## Screening of crystals that contain hafnium for a target formation energy

Calculations with PBE in VASP are used to find, among 17 crystals that contain hafnium, a crystal whose formation energy equals -2.83 eV/atom to within 0.10 eV/atom. Only one candidate is calculated at a time. The candidates are listed below together with their mean atomic masses, which are known in advance.

```
candidate            mean atomic mass (u)
Hf4SN4O (Cm)                           82
HfTi2TaNb2N6 (Pmm2)                    60
Hf4ZnSi (I422)                        135
HfTiGe2O8 (I-4m2)                      42
HfCo2Ge2 (Pbcm)                        88
ZrHf2SnO8 (Amm2)                       58
Hf2Ag (I4/mmm)                        155
ErHf4Mn5Sn5 (R3m)                     117
ZrHfGe2Se8 (P2)                        87
BaHfFe2Si2 (P4mm)                      81
CsScHf2O6 (P4/mmm)                     63
HfSnO4 (Pnc2)                          60
ZrHf2Si2N5 (I4/mmm)                    57
MgHf2ZnO6 (Pmc2_1)                     54
ZrHfNb2S8 (P2/m)                       59
KLaHfTiO6 (F-43m)                      50
Zr2HfTaN4 (P4mm)                       75
```

Among crystals that contain hafnium, earlier results indicate that the formation energy is mostly higher where the mean atomic mass is higher. This trend was used in selecting candidates.

1. The search is started with Hf2Ag, which gives -0.12 eV/atom.
2. As the value exceeds the target, a candidate with a lower mean atomic mass is chosen, namely Hf4SN4O (82 u), which yields -1.78 eV/atom.
3. This result is too high, so a crystal with a lower mean atomic mass is taken next: MgHf2ZnO6, with a mean atomic mass of 54 u. It gives -2.88 eV/atom.

A value of -2.88 eV/atom is obtained for MgHf2ZnO6, which meets the target after three runs.